We run MACE with MACE-MPA-0 on TiNbMo2N4 (Cm) and change the pressure until the mean nearest-neighbour distance lands on 2.095 Å, within 0.001 Å. The runs are limited to 0, 1.5, 3 and 4.5 GPa, and nothing in between.

Our first try is at 3 GPa, and it comes out at 2.089 Å. Right now we are too low. Here the physics helps: pressure usually brings the atoms closer together. That points us to 1.5 GPa, which gives 2.092 Å. A straight line through the last two runs hits the target at about 0.0 GPa. The nearest setting we can use is 0 GPa, and it gives 2.095 Å. We now hit 2.095 Å within the tolerance, which finishes the search after three runs.